At what strain along [0001] under uniaxial stress does the transverse strain of In3B3AsP5 (P3m1) come to -0.27 %, within 0.05 %? Calculations with PBE in VASP answer this. The available settings are limited to -2, -1, +1 and +2 %.

Our first try is at +2 %, which gives -0.49 %. Our current value is too low, and a crystal that is stretched in one direction usually shrinks across it. The search therefore moves to +1 %, which gives -0.24 %. The result is close enough to the target, so we are done after two runs. Between the runs, the value would pass exactly -0.27 % at about +1.12 %, judging by interpolation.